Here is how I searched 10 films that contain titanium for a density of states near the Fermi level of 0.444 states/eV per atom, within 0.020 states/eV per atom. The runs used PBEsol in the unnamed plane-wave code, one candidate at a time. These are the mean nearest-neighbour distances from earlier calculations, one per candidate.

```
candidate,crystal structure,film,mean nearest-neighbour distance (Å)
TiSb2(101),I4/mcm,8.7 Å,2.78
TiTaAl4(010),Amm2,5.8 Å,2.74
HfTiMo2Si4(100),C2/m,12.5 Å,2.47
Ti2SiC(010),Pmc2_1,4.7 Å,2.18
Ti2TaBi(110),P4/mmm,4.9 Å,2.69
TiNbAl2Ag4(110),–,"8 Å, Nb at the surface",2.70
Ti2Si2GeC(001),–,"9 Å, C at the surface",2.06
Ti2Ta3C5(110),–,"8 Å, Ti at the surface",2.11
ZrTiSi4(010),Amm2,9.0 Å,2.50
TiVC2(110),P4/mmm,6.3 Å,2.05
```

Earlier results help here. For films that contain titanium, those with a larger mean nearest-neighbour distance mostly show a higher density of states near the Fermi level. So the mean nearest-neighbour distance guides the search.

First up was TiSb2(101). The result was 0.675 states/eV per atom.

The result was above the target. So I went to a smaller mean nearest-neighbour distance and chose Ti2TaBi(110) (2.69 Å). That gave 1.611 states/eV per atom.

The result for Ti2TaBi(110) moved away from the target, against the rule of thumb. So mean nearest-neighbour distance isn't all that counts. I carried on with the search. Because the last result exceeds the target, Ti2Si2GeC(001) is taken next for its smaller mean nearest-neighbour distance of 2.06 Å. Its result is 0.452 states/eV per atom.

This one fits, so I stopped here.